A target volume per atom of 10.18 Å³ for MgSiO3 (C2/m), within 0.01 Å³, is approached by varying the strain along [010] under uniaxial stress, with each run computed using rigid-ion Morse in LAMMPS. The accessible settings were limited to 0, +0.75, +1.5 and +2.25 %, and no intermediate values were considered.

The first run, at 0 %, gives 10.15 Å³. The current value was too low. Given that stretching a crystal usually gives it more volume, a run at +1.5 % was carried out, and 10.21 Å³ was found.

A straight line through the last two runs reaches the target at about +0.75 %. The nearest available setting, +0.75 %, gives 10.18 Å³. With this value, the target of 10.18 Å³ is reached within the tolerance after three runs, and the search was stopped.

A complete list of the runs, in order of execution, is provided in the following table.

```
strain (%)  volume per atom (Å³)
0                          10.15
1.5                        10.21
0.75                       10.18
```